## Tuning the volume per atom of ReMoSe2S2 (Cm) by biaxial strain in the (100) plane

At which biaxial strain in the (100) plane does the volume per atom of ReMoSe2S2 (Cm) reach 18.33 Å³, within 0.03 Å³? We answer this with PBE+D3(BJ) calculations in VASP. The choice of settings is limited to -0.8, 0, +0.8 and +1.6 %.

The first run, at -0.8 %, gives 17.95 Å³. The value so far is too low. Since stretching a crystal usually gives it more volume, the next run uses 0 %. It gives 18.14 Å³. The last two runs define a line that meets the target near +0.80 %. Running at +0.8 %, the nearest setting, gives 18.32 Å³. The deviation from the target of 18.33 Å³ is within the tolerance, so no further runs are needed.